The workflow calculates the elastic constant C12 of 14 crystals of space group P-4m2, one at a time. It stops when a result lies within 0.5 GPa of 44.5 GPa. The calculations use PBEsol in GPAW. Earlier calculations provide the starting data. The table lists the mean nearest-neighbour distance for each candidate.

<table>
<tr><th>candidate</th><th>mean nearest-neighbour distance (Å)</th></tr>
<tr><td>AlBN2</td><td>1.693</td></tr>
<tr><td>SiPb3</td><td>2.778</td></tr>
<tr><td>In3AgSb2Te2</td><td>2.778</td></tr>
<tr><td>MgCdSe2</td><td>2.585</td></tr>
<tr><td>Si7Sn</td><td>2.392</td></tr>
<tr><td>In3AgP2Te2</td><td>2.623</td></tr>
<tr><td>GaInAs2</td><td>2.519</td></tr>
<tr><td>NaCdCuTe2</td><td>2.808</td></tr>
<tr><td>MgZnTe2</td><td>2.676</td></tr>
<tr><td>Si3Ge</td><td>2.371</td></tr>
<tr><td>In3AgAs2Te2</td><td>2.674</td></tr>
<tr><td>B2SbAs</td><td>2.137</td></tr>
<tr><td>AlInAs2</td><td>2.511</td></tr>
<tr><td>Hg2SeS</td><td>2.587</td></tr>
</table>

Among crystals of space group P-4m2, a larger mean nearest-neighbour distance mostly goes with a lower elastic constant C12. The search uses this to choose the next candidate.

Si7Sn is calculated first. It gives 34.7 GPa. The value falls short of the target. A crystal with a smaller mean nearest-neighbour distance is chosen next: AlBN2, at 1.693 Å. It gives 44.7 GPa. Its result matches the target of 44.5 GPa within the tolerance. This crystal is the one sought.